Question: what strain along [1-100] under uniaxial stress gives Ga2InSbAs2 (P3m1) a uniaxial stress of −1.426 GPa, within 0.200 GPa? The runs below use PBEsol as implemented in VASP 6.6.1. I can run calculations only at the following settings: -2.4, -1.2, +1.2 and +2.4 %.

Starting at +2.4 %, I get 1.711 GPa.

My current result is too high, and more stretching needs more tensile stress. I therefore chose +1.2 % and obtained 0.907 GPa.

From a straight line through the last two points, the target lies at roughly −2.3 %. I use −2.4 % and get −1.469 GPa.

This result lies within the tolerance of the target, and I stop after three runs.